Task: find which of 13 crystals of space group P3m1 has a minimum optical phonon frequency of 97.0 cm⁻¹, within 3.0 cm⁻¹. The minimum optical phonon frequency is calculated for one candidate at a time, with PET-OMat-S in UPET. The candidates and their bulk modulus, as found in earlier calculations, are as follows.

```
candidate    bulk modulus (GPa)
Ge11Pb5                      42
Fe3Co7                       99
Al2GaPt2                    145
Co5Ni2Cu                    172
CdCo3O4                     113
V3Ga2WC2                    175
InCo2Cu                     116
CoPdPt                      187
Ga2InN3                     144
TiNbN                       204
Co7Cu3                      171
Zn5HgTe4Se2                  44
MgZn5Te3Se3                  45
```

Earlier results on crystals of space group P3m1 are used here. In that group, the minimum optical phonon frequency is mostly higher where the bulk modulus is higher.

1. Run 1 is InCo2Cu. The minimum optical phonon frequency comes out at 70.9 cm⁻¹.
2. Too low. We choose Al2GaPt2, with a higher bulk modulus of 145 GPa. It gives 95.1 cm⁻¹.

This is the crystal in question, and the search is done.